Which pressure gives GaInAsP (P3m1) a lattice parameter a of 3.998 Å? A result within 0.004 Å counts as a hit. Runs are made with PBEsol in VASP. The runs are limited to 0, 1, 2, 3 and 4 GPa.

The first run is at 0 GPa. It gives 4.056 Å.

So far the result is too high. Since pressure usually shortens the lattice parameters, we move to 1 GPa. The result is 4.034 Å.

The last two runs give a linear estimate of about 2.6 GPa. The nearest available setting is 3 GPa. There we get 3.995 Å.

This result matches 3.998 Å within the tolerance. So the search is complete.